For S (P3_221), the pressure is sought that gives a density of 2.74 g/cm³ to within 0.03 g/cm³. Each setting is evaluated with revPBE+D3 in SIESTA. Runs can be carried out at 0, 1.5, 3 and 4.5 GPa, and at no other settings.

The first run, at 1.5 GPa, gives 2.45 g/cm³. As the result is too low and pressure raises the density, the search moves to 4.5 GPa. That run gives 2.76 g/cm³.

That value is acceptable, and the search is complete. From interpolation between the runs, a value of exactly 2.74 g/cm³ is expected at about 4.31 GPa.